At which pressure does the Drude plasma energy of Y2C (R-3m) reach 2.74 eV, within 0.01 eV? Calculations with PBEsol in the unnamed code answer this. The possible settings are 0, 1.5, 3, 4.5 and 6 GPa. Values between them were not calculated.

A first calculation at 0 GPa yields 2.61 eV. A result that is too low at an extreme setting leaves settings on one side only. The search therefore continued with 3 GPa. This run gave 2.76 eV. The target lies between the results at 0 GPa and 3 GPa. The next run is at 1.5 GPa, between the two. It gives 2.71 eV. The search found no setting within the tolerance. The target of 2.74 eV falls between the results for 1.5 GPa and 3 GPa. No setting lies between these two. The best result is that for 3 GPa, 2.76 eV. A linear estimate puts the target at about 2.4 GPa.